Using VASP and PBEsol, we search for the share of Ge replaced by Si at which Ti2TaPd3Ge3 (Amm2) reaches a density of 9.8 g/cm³ within 0.1 g/cm³. Calculations are available only at the following settings: 0, 33.3, 66.7 and 100 %.

Starting at 66.7 %, the calculation yields 9.0 g/cm³.

The value is too low, but one result does not show the direction. A second run at 0 % gives 9.8 g/cm³. With this result inside the tolerance, the search ends after two runs.